### Tuning the volume per atom of TaNbMoP3 (P3m1) by biaxial strain in the (0001) plane

The question here is which biaxial strain in the (0001) plane gives TaNbMoP3 (P3m1) a volume per atom of 15.457 Å³, within 0.040 Å³. We calculate the volume per atom with PET-MAD-S 1.6, using UPET. The calculations are possible at -1, 0, +1 and +2 % and at no other setting.

The first run, at 0 %, gives 15.344 Å³. The current value is too low, and stretching a crystal usually gives it more volume. The next setting is therefore +2 %. It returns 15.753 Å³. A linear estimate from the last two points puts the target at about +0.6 %. The closest setting available is +1 %, and it yields 15.549 Å³. Settings 0 % and +1 % sit next to each other, and their results enclose 15.457 Å³. Neither one is close enough, so the search ends without a match. The nearest result comes from +1 % (15.549 Å³). Interpolating linearly between them gives about +0.6 %.

Here are all the runs described above, listed from first to last:

| strain (%) | volume per atom (Å³) |
|---|---|
| 0 | 15.344 |
| 2 | 15.753 |
| 1 | 15.549 |